Screening crystals that contain sulfur by formation energy

Among 9 crystals that contain sulfur, we look for one with a formation energy of -0.324 eV/atom ± 0.030 eV/atom. Candidates are calculated one by one with LDA in Quantum ESPRESSO 7.5. For all candidates, the mean atomic mass is already available:

```
candidate    structure  mean atomic mass (u)
IrS2         CdI2 type                    85
IrWS            Pmn2_1                   136
Zn6Te2SeS3        P3m1                    69
BaS2              C2/c                    67
Ga4TeSeS2         P3m1                    69
Al4Cd2Se3S5         Cm                    52
CdS          rock salt                    72
WMoS4            P-6m2                    68
Cs2MnS2           Ibam                    77
```

Since earlier results for crystals that contain sulfur mostly pair a higher mean atomic mass with a higher formation energy, the search is guided by the mean atomic mass.

1. The first candidate is CdS. Its formation energy comes out as -0.601 eV/atom.
2. Too low, so next a crystal with a higher mean atomic mass: IrS2, at 85 u. It gives -0.487 eV/atom.
3. To raise the result, the next crystal has a higher mean atomic mass: IrWS, 136 u, giving 0.046 eV/atom.

After three runs, the search ends without a match. The results so far and the rule that guided the search put the wanted mean atomic mass between 85 u and 136 u, but no untried candidate falls in that range. The closest result was that of IrS2, at -0.487 eV/atom.